The question is at which share of As replaced by Sb the lattice parameter a of GaAl3As4 (Amm2) reaches 4.0968 Å, within 0.0200 Å. I answered it with r2SCAN calculations in VASP. Only the following settings are available for the runs: 0, 25, 50, 75 and 100 %.

The first run, at 50 %, gives 4.1874 Å. Too high, but a single run doesn't show the trend. A second run at 100 % gives 4.3654 Å. Fitting a straight line to the last two runs suggests 25 %. The closest setting on offer is 25 %, and the result is 4.1059 Å. That is within the tolerance, so the search stops here.